It was to be found which of 11 crystals with the cubic perovskite structure reaches a minimum direct gap of 2.500 eV, within 0.300 eV. For this, the candidates were calculated one at a time with HSE06@PBE, using GPAW 26.7.0. The crystal structures had been relaxed with PBE before these calculations were made.

The following table lists the mean atomic mass of each candidate, as already known:

```
candidate  mean atomic mass (u)
KNbO3                        36
YAlO3                        33
CsSnBr3                      98
CsGeCl3                      62
CsSnI3                      126
MgHfO3                       50
MgTlH3                       46
KMgF3                        24
KCaF3                        27
NaMgF3                       21
LaAlO3                       43
```

Among crystals with the cubic perovskite structure, earlier results indicate that the minimum direct gap is mostly smaller where the mean atomic mass is higher. This served as a guide in the search. The first candidate taken was CsSnBr3, and its minimum direct gap came out as 1.244 eV. Too low, so the search moved to a lower mean atomic mass, choosing CsGeCl3 at 62 u. It gave 1.699 eV. To bring the result up, MgHfO3 was taken next, as its mean atomic mass of 50 u is lower. It gave 2.680 eV. The tolerance is met, so this is the crystal that was being looked for.